The target is a transverse strain of −0.462 % for Pd3P2S8 (P-3m1), with an accepted deviation of 0.090 %. The required strain along [1-100] under uniaxial stress is found from a series of rev-vdW-DF2 calculations in CP2K. Runs are possible at the following settings only: -3, -1.5, +1.5 and +3 %.

Starting at +3 %, the first result is −0.785 %. The next setting is −1.5 %, since the value so far is too low and a crystal that is stretched in one direction usually shrinks across it. The run with −1.5 % returns 0.479 %. From a linear estimate based on the last two results, the target is expected near +1.9 %. The closest setting that can be used is +1.5 %, where −0.408 % is obtained. This result is accepted as within the tolerance, and the search is concluded.